Finding a crystal with a set lattice parameter a among crystals with the fluorite structure

We searched 11 crystals with the fluorite structure for one with a lattice parameter a of 5.567 Å (within 0.030 Å). Candidates were calculated one after another with HSE06 in the unnamed code.

The table below gives the known mean atomic mass of each candidate.

\begin{tabular}{lr}
\hline
candidate & mean atomic mass (u) \\
\hline
PtSi2 & 83.75 \\
CoGe2 & 68.06 \\
NiGe2 & 67.98 \\
NiSi2 & 38.29 \\
CoSi2 & 38.37 \\
PdSi2 & 54.20 \\
ZrO2 & 41.07 \\
MoO2 & 42.65 \\
CaF2 & 26.02 \\
PtPb2 & 203.16 \\
NbO2 & 41.63 \\
\hline
\end{tabular}

We used a trend from earlier results for crystals with the fluorite structure: those with a higher mean atomic mass mostly have a larger lattice parameter a.

For NbO2, the first candidate, the result was 4.943 Å. The value was below the target. We moved to a higher mean atomic mass and took PtSi2 (83.75 u), which gave 5.749 Å. A linear estimate gave about 74.24 u for the mean atomic mass. The closest candidate left was CoGe2, with 68.06 u, and it came out at 5.575 Å. It was within the tolerance, so this crystal was the one sought and the search stopped.